To find which of 12 crystals of space group P-3m1 has a bulk modulus of 101 GPa within 5 GPa, I calculated the candidates one by one using SIESTA 5.4.2 at the WC level. Earlier calculations give the formation energy for every candidate, as shown below.

```
candidate   formation energy (eV/atom)
Cd2PbSe2S                      -0.5703
YIn2N3                         -0.7127
ScInCu2O4                      -1.8539
Al2InF9                        -3.1731
Mg3SeO2                        -2.0235
KTiS2                          -1.5729
GeSn                            0.1192
Pb3Te2S                        -0.4658
CsLi3S2                        -1.0689
Sr3ZrTi2O9                     -3.4387
Mg3SO2                         -2.2023
CdPb2Te3                       -0.3455
```

Earlier results for crystals of space group P-3m1 show that those with a higher formation energy mostly have a lower bulk modulus, and I used this to guide the choice.

1. A first calculation for Cd2PbSe2S gave 70 GPa.
2. This is too low, so I turned to a crystal with a lower formation energy: CsLi3S2, whose formation energy is -1.0689 eV/atom. It gave 9 GPa.
3. CsLi3S2 did not follow the expected trend, and its result lies further from the target. Factors other than the formation energy evidently play a part. To bring the value up, I chose Al2InF9, whose formation energy is lower at -3.1731 eV/atom. Its result was 103 GPa.

The calculation for Al2InF9 gave 103 GPa, which meets the target of 101 GPa.